The goal is a band gap of 1.1 eV, within 0.1 eV, among 12 crystals that contain lithium. Each candidate is calculated in turn, using revTPSS in VASP 6.6.1. Geometries were relaxed with PBE before the runs reported here. The candidates and their known mean atomic masses are as follows.

| candidate | mean atomic mass (u) |
|---|---|
| Li2Mg2Pb2O5 (P-3m1) | 50.6 |
| Li2Al2SiGe3O12 (P1) | 25.3 |
| SrLi2Nb2O7 (I4/mmm) | 33.3 |
| Li2GeTeO6 (R3) | 31.0 |
| Li2NbSbO6 (R3) | 32.5 |
| NaLiTaNbO6 (R3) | 40.0 |
| Li4SeS (R-3m) | 23.1 |
| Li2Au3Cl6 (C2/m) | 74.3 |
| Li2ZrMoO6 (R3) | 29.7 |
| Li2PbTeO6 (R3) | 44.5 |
| CaLi4CdGe2 (R-3m) | 40.7 |
| NaLiNbSbO6 (R3) | 34.1 |

For crystals that contain lithium, earlier results mostly pair a higher mean atomic mass with a smaller band gap. Candidates are picked with this in mind.

Starting from NaLiTaNbO6, the calculated band gap is 3.3 eV.

Above target, so we choose a higher mean atomic mass. Li2Mg2Pb2O5 (50.6 u) gives 0.2 eV.

A linear estimate based on the last two results gives a mean atomic mass of about 47.5 u. Of the remaining crystals, Li2PbTeO6 is closest at 44.5 u, and its result is 1.1 eV.

That matches the target of 1.1 eV, and the search among crystals stops here.